For Ga5Sb3As2 (R3m), the density depends on the strain along [0001] under uniaxial stress. We look for the setting that gives 5.38 g/cm³, within 0.01 g/cm³, using PET-OMAD-S in UPET. Not every setting can be computed. The runs are limited to -3, -1.5, 0, +1.5 and +3 %.

A first calculation at 0 % gives 5.48 g/cm³. Here the result is too high. Since stretching a crystal usually lowers its density, we can tell where to look rather than guess. The next run uses +1.5 %, and it yields 5.44 g/cm³. Following the straight line through the last two runs leads to about +3.8 %. So the next run is at +3 %, which yields 5.39 g/cm³. This is within the tolerance of the target, so the search ends after three runs.